Goal: a density of 3.157 g/cm³, within 0.300 g/cm³. Candidates: 14 crystals of space group P-3m1. Method: PBE in the unnamed plane-wave code, one candidate per run.

The table below gives the known mean atomic mass of each candidate.

| candidate | mean atomic mass (u) |
|---|---|
| Ca2Sn2N | 66 |
| MoTe2 | 117 |
| Sn3Se2S | 91 |
| SiP7 | 31 |
| YSc2Pt2 | 114 |
| PdPtSe2 | 115 |
| Cu3O2 | 45 |
| Se3O2 | 54 |
| Hf | 178 |
| Zn2Tl | 112 |
| Si4Br3 | 50 |
| TaAl5B | 47 |
| Sc7As | 49 |
| Cd4Se | 106 |

We choose by mean atomic mass. For crystals of space group P-3m1, a higher mean atomic mass has mostly gone with a higher density. Cu3O2 is calculated first. Its density is 7.197 g/cm³. The result is above the target. We pick a crystal with a lower mean atomic mass. This is SiP7, at 31 u. It gives 3.077 g/cm³. This crystal fits. The search stops here.